# Mean nearest-neighbour distance of ZnAu2SiS4 (I-42m) as a function of pressure

The aim is to find the pressure at which the mean nearest-neighbour distance of ZnAu2SiS4 (I-42m) reaches 2.2301 Å, within 0.0020 Å. Calculations with PBEsol in the unnamed plane-wave code are used to answer this. Because the runs were restricted to 0, 2, 4 and 6 GPa, intermediate settings are not considered here.

Starting at 0 GPa, the calculation returns 2.2585 Å. It is known that pressure usually brings the atoms closer together. With the current value too high, the search therefore continues at 4 GPa, where the result is 2.2302 Å. After two runs, the setting 4 GPa yields 2.2302 Å, which meets the target of 2.2301 Å.